The question was at which strain along [111] under uniaxial stress the volume per atom of ScN (rock salt) reaches 11.44 Å³, to within 0.02 Å³. I've tried to answer it with MACE-MPA-0 calculations in MACE. I should mention that I'm limited to -2, -1, 0, +1 and +2 %, and runs at any other setting aren't possible.

At 0 %, the starting point, the result was 11.52 Å³.

Because stretching a crystal usually gives it more volume, a value that is too high tells you which side of the range to search. I therefore went to −2 % and got 11.36 Å³.

A linear estimate from the last two points puts the target at roughly −1.0 %, so the next run was at −1 %, the closest available setting, giving 11.44 Å³.

So −1 % does the job, giving 11.44 Å³ against the target of 11.44 Å³, and it took three runs.